### Search among palladium-doped crystals for a target gap between filled and empty levels

A gap between filled and empty levels of 0.597 eV, within 0.050 eV, is the target of this search among 9 palladium-doped crystals. For each candidate, the gap between filled and empty levels is obtained from a separate r2SCAN calculation in VASP 6.6.1. Earlier calculations provide the distance to the site's neighbours for each candidate. These values are collected below.

\begin{tabular}{lrrr}
\hline
candidate & crystal structure & defect & mean distance to neighbours (Å) \\
\hline
RuGe & CsCl type & Pd-doped, cell of 32 atoms & 2.672 \\
HfTiO4 & Pmma & Pd-doped, cell of 24 atoms & 2.008 \\
IrSb3 & Im-3 & Pd-doped, cell of 32 atoms & 2.673 \\
SrTiO3 & cubic perovskite & Pd-doped, cell of 40 atoms & 1.977 \\
TiGeO4 & Cmmm & Pd-doped, cell of 24 atoms & 1.983 \\
CdSe & wurtzite & Pd-doped, cell of 36 atoms & 2.532 \\
LiTaO3 & R3c & Pd-doped, cell of 40 atoms & 2.340 \\
PtS & P4\_2/mmc & Pd-doped, cell of 32 atoms & 2.332 \\
TiO2 & Pbcn & Pd-doped, cell of 24 atoms & 1.997 \\
\hline
\end{tabular}

For palladium-doped crystals, it is known from earlier results that a larger distance to the site's neighbours is mostly accompanied by a smaller gap between filled and empty levels. This trend is used to select the next candidate.

As the first candidate, Pd-doped TiO2 is calculated, and its gap between filled and empty levels comes out as 1.514 eV.

This result is above the target, so a crystal with a larger distance to the site's neighbours is taken next: Pd-doped LiTaO3, whose distance to the site's neighbours is 2.340 Å. It gives 0.000 eV.

The last result falls short of the target. A candidate with a smaller distance to the site's neighbours is therefore calculated: Pd-doped HfTiO4 (2.008 Å), which yields 1.358 eV.

A larger distance to the site's neighbours is sought in the next candidate because the last result lies above the target. This leads to Pd-doped PtS, with 2.332 Å, which gives 0.599 eV.

The target is met by Pd-doped PtS, with a value of 0.599 eV. The search required four runs.